We search 16 crystals that contain zirconium for one with a maximum zone-centre phonon frequency without LO shift of 623.4 cm⁻¹. A deviation of up to 20.0 cm⁻¹ is accepted. Each candidate is calculated in turn with PET-MAD-S 1.6 in UPET 0.3.1. We already have the bulk modulus of each candidate from earlier calculations. The values are as follows.

```
candidate   structure  bulk modulus (GPa)
ZrTaSi2          Pmmm                 128
ZrMoSiC           R3m                 188
Zr3W3Sb2          R32                 151
ZrNbGe4          F222                 120
ZrNb3C4          Pmmm                 270
ZrAs        rock salt                 108
ZrHfNb2N4       P-6m2                 239
Zr3Mo3C2N4       P3m1                 260
ZrCuN2           P3m1                 204
ZrTi2Ta2N5        R3m                 239
ZrHf2C2N         I4mm                 213
Zr2HfCN2       I4/mmm                 210
ZrTiSi2          Cmmm                 113
Zr2RuN       P6_3/mmc                 192
ZrTaSiGe           Pm                 154
Zr4HfV2N7          Cm                 224
```

Earlier results for crystals that contain zirconium show a pattern. Those with a higher bulk modulus mostly have a higher maximum zone-centre phonon frequency without LO shift. This guides our choice among them. The search begins with Zr3W3Sb2, which gives 236.2 cm⁻¹. The value is too low. We therefore choose a crystal with a higher bulk modulus. That crystal is ZrNb3C4, with 270 GPa. It gives 657.6 cm⁻¹. Drawing a straight line through the two latest results gives a bulk modulus of about 260 GPa. The nearest candidate left is Zr3Mo3C2N4, with a bulk modulus of 260 GPa. Its result is 623.9 cm⁻¹. This is within the tolerance of the target. This crystal is the one we were looking for.